Goal: among 9 crystals that contain bromine, find one whose formation energy is -0.95 eV/atom, allowing 0.05 eV/atom either way. We run PBE+D3(BJ) in CP2K 2026.2 for one candidate at a time.

Earlier calculations give the mean nearest-neighbour distance for each candidate:

```
candidate   structure  mean nearest-neighbour distance (Å)
Na6BrClO2      P4/mmm                                 2.43
K6IBrO2        P4/mmm                                 2.82
Bi4PBrO4         C2/m                                 2.44
Cs5RbBr6        P-3m1                                 3.61
AlAuBr2Cl2         Cm                                 2.37
BiBr3            C2/m                                 2.90
CsRbBr2        P4/mmm                                 3.67
BaBiS2Br         I4mm                                 2.95
Hg2PBr           R-3m                                 2.80
```

For crystals that contain bromine, earlier results suggest that the mean nearest-neighbour distance and the formation energy tend to move in opposite directions: a larger mean nearest-neighbour distance mostly means a lower formation energy. That guides which candidate to try. Our first calculation is for BaBiS2Br. The result is -1.26 eV/atom. The result is below the target, so we move to a smaller mean nearest-neighbour distance and try Hg2PBr, at 2.80 Å. It gives -0.05 eV/atom. A linear estimate based on the last two results lands at a mean nearest-neighbour distance of about 2.91 Å. The nearest remaining candidate, BiBr3 (2.90 Å), gives -0.98 eV/atom. The result falls inside the tolerance, so this crystal is the one we were after.